## The biaxial strain in the (010) plane needed for a given effective electron mass of ZrHf2TiO8 (Cm)

The aim is to find the biaxial strain in the (010) plane that brings the effective electron mass of ZrHf2TiO8 (Cm) to 1.01 mₑ, to within 0.01 mₑ. Each run is a calculation with PBEsol in VASP 6.6.1. Calculations are available only at -3, -2, -1 and 0 %.

A first run at -3 % yields 0.85 mₑ.

The search began at the end of the range of settings, where the result came out too low. This leaves settings on one side only. With -2 % the calculation gives 0.89 mₑ.

That moved toward the target without reaching it. The next run goes further, to -1 %, and gives 0.95 mₑ.

Drawing a straight line through the last two results puts the target near 0.0 %. The run is made at 0 %, the nearest available setting, and gives 1.01 mₑ.

The result is within the tolerance, and with that the search is complete after four runs.